The density of crystals that contain chlorine and the selection of a candidate

We looked for a crystal with a density of 3.24 g/cm³, within 0.06 g/cm³, among 8 crystals that contain chlorine. Each candidate was calculated in turn with CHGNet 0.3.0 in the chgnet package.

For every candidate, the mean atomic mass had been known beforehand. The values are given below.

```json
[
  {"candidate": "CaBrCl", "structure": "half-Heusler", "mean atomic mass (u)": 51.8},
  {"candidate": "Na4AgCl5", "structure": "Immm", "mean atomic mass (u)": 37.7},
  {"candidate": "K3BrCl2", "structure": "P-3m1", "mean atomic mass (u)": 44.7},
  {"candidate": "Cs2AgBiCl6", "structure": "Fm-3m", "mean atomic mass (u)": 79.5},
  {"candidate": "Na2MnCl4", "structure": "Pbam", "mean atomic mass (u)": 34.7},
  {"candidate": "Bi3SbPClO4", "structure": "Cm", "mean atomic mass (u)": 87.9},
  {"candidate": "CsGeCl3", "structure": "cubic perovskite", "mean atomic mass (u)": 62.4},
  {"candidate": "Cs2AgSbCl6", "structure": "Fm-3m", "mean atomic mass (u)": 70.8}
]
```

The selection was guided by earlier results for crystals that contain chlorine, in which the density was mostly higher where the mean atomic mass was higher.

The first candidate was Cs2AgSbCl6, whose density came out at 3.69 g/cm³.

As the value was above the target, CsGeCl3 was calculated next, having a lower mean atomic mass, 62.4 u. It gave 3.37 g/cm³.

Too high a value led to CaBrCl, whose mean atomic mass of 51.8 u was lower. The calculation gave 3.06 g/cm³.

The search ended without a match. Taken together with the rule that had guided it, the results indicated that the desired crystal would have its mean atomic mass between 51.8 u and 62.4 u, yet none of the candidates still untried fell within that range. The nearest value obtained was that of CsGeCl3, at 3.37 g/cm³.